**How share of S replaced by Se controls the volume per atom of Li3PS4 (I-42m)**

For Li3PS4 (I-42m), the volume per atom depends on share of S replaced by Se. Which value gives 20.6 Å³, within 0.2 Å³? LDA calculations in the unnamed plane-wave code decide. The choice of settings is fixed. Calculations can be done at 0, 25, 50, 75 and 100 %, and at no other values.

Run one is at 50 %. It yields 19.8 Å³. Below target. To learn which way to move, a second run is made at 25 %. It gives 19.0 Å³. A straight line through the last two runs reaches the target near 75 %. The closest available setting is 75 %. It gives 20.6 Å³. This is close enough to 20.6 Å³. The answer is 75 %, with 20.6 Å³, after three runs.